The question is at which pressure the lattice parameter b of TiSi2GeO8 (P-1) equals 5.238 Å, to within 0.005 Å. It is answered by rigid-ion Morse calculations carried out in LAMMPS. Runs are available only at the following settings: 0, 4, 8, 12 and 16 GPa.

The first run is made at 12 GPa and gives 5.166 Å. As pressure usually shortens the lattice parameters, a value that is too low indicates on which side to continue. The next run uses 8 GPa and yields 5.188 Å. Assuming a linear dependence between the last two runs gives -1.1 GPa. The closest setting available, 0 GPa, yields 5.238 Å. The search is terminated: the tolerance is satisfied after three runs.